In this example, runs with PBEsol in VASP are made at different settings of biaxial strain in the (001) plane until the volume per atom of HfCdAs2O8 (I-4m2) lies within 0.020 Å³ of 11.790 Å³. The admissible settings are -2.4, -1.6, -0.8 and 0 %, and no values between them are computed.

The first run, at −0.8 %, gives 12.033 Å³.

Result so far: too high. Physical basis for the next step: stretching a crystal usually gives it more volume. Next setting: −1.6 %, giving 11.906 Å³.

A linear estimate gives about −2.33 %. The next run uses the nearest available setting, −2.4 %, and yields 11.784 Å³.

Since this value is within the tolerance, no further run is needed. In total, the search took three runs.

In order of execution, the runs described above are as follows.

```
strain (%)  volume per atom (Å³)
−0.8                      12.033
−1.6                      11.906
−2.4                      11.784
```